# A search of crystals of space group Imm2 for a specified minimum optical phonon frequency

This section identifies a crystal among 11 crystals of space group Imm2 whose minimum optical phonon frequency equals 198.1 cm⁻¹ within 7.0 cm⁻¹. Each candidate is calculated in turn with PBEsol in the unnamed code.

Earlier calculations provide the bulk modulus of each candidate, listed in the following table.

<table>
<tr><th>candidate</th><th>bulk modulus (GPa)</th></tr>
<tr><td>Mg2Zn2CdSe5</td><td>55</td></tr>
<tr><td>Ga5SbAs2P2</td><td>70</td></tr>
<tr><td>Hg3TeSeS</td><td>50</td></tr>
<tr><td>GaIn2P3</td><td>72</td></tr>
<tr><td>VWN2</td><td>386</td></tr>
<tr><td>Ti2VMoN2</td><td>213</td></tr>
<tr><td>WMo3C4</td><td>382</td></tr>
<tr><td>BeHg2S3</td><td>69</td></tr>
<tr><td>GaIn4Sb2P3</td><td>57</td></tr>
<tr><td>TiTaVC3</td><td>308</td></tr>
<tr><td>Cd4HgS5</td><td>61</td></tr>
</table>

The choice follows a trend from earlier results: among crystals of space group Imm2, a higher bulk modulus mostly comes with a higher minimum optical phonon frequency.

Our first calculation, for GaIn2P3, gives 66.1 cm⁻¹. This is too low, so we turn to a crystal with a higher bulk modulus: TiTaVC3, with a bulk modulus of 308 GPa, gives 178.5 cm⁻¹. From a straight line through the two most recent results, the target corresponds to a bulk modulus of about 349 GPa. The closest remaining crystal is WMo3C4 (382 GPa), with a result of 198.4 cm⁻¹. This crystal fulfils the criterion, which concludes the search.